This section determines which isotropic strain brings the volume per atom of GaN (P-6m2) to 9.75 Å³ within 0.07 Å³, using PBEsol in the unnamed code. Calculations are available only at -1.12, 0, +1.48 and +5.45 %.

Beginning at +1.48 %, the calculation returns 10.39 Å³. It is known that a stretched lattice has more volume per atom. Given a result that is too high, the search continued with 0 %, which gave 9.94 Å³. From a linear estimate through the last two points, the target lies at about −0.6 %. The next run therefore uses −1.12 % and gives 9.61 Å³. Between −1.12 % and 0 % no further setting is available, and neither of their results lies within the tolerance of the target value. The target, 9.75 Å³, would be reached at about −0.6 % on a straight line between them. The closest result is that of −1.12 %, 9.61 Å³.